We search for the pressure that sets the lattice parameter c of NbInP2I2 (P2/m) to 6.8807 Å within 0.0100 Å. Each run uses PBE+D3(BJ) in VASP. Calculations are available only at 0, 1.5, 3 and 4.5 GPa.

The first run, at 0 GPa, gives 6.9567 Å. The result to date is too high. The next step follows from the fact that pressure usually shortens the lattice parameters. Setting 1.5 GPa gives 6.8791 Å. The target, 6.8807 Å, is thus met within the tolerance. In total the search took two runs.